For Sn4Se3S (Pm-3m), we want a volume per atom of 27.31 Å³ (within 0.03 Å³) and ask which biaxial strain in the (111) plane gives it. Calculations with SevenNet-0 in SevenNet were used to find out. The runs were limited to 0, +1.2, +2.4 and +3.6 %, so no other settings were available to us.

The run at 0 % comes out at 27.11 Å³.
So far the value is too low. We know that stretching a crystal usually gives it more volume, so the next step was +2.4 %, which gave 27.50 Å³.
Following a straight line through the two latest points, the target should be at roughly +1.2 %. At +1.2 %, the closest setting available, we get 27.31 Å³.
This meets the target of 27.31 Å³ within the tolerance, which ends the search.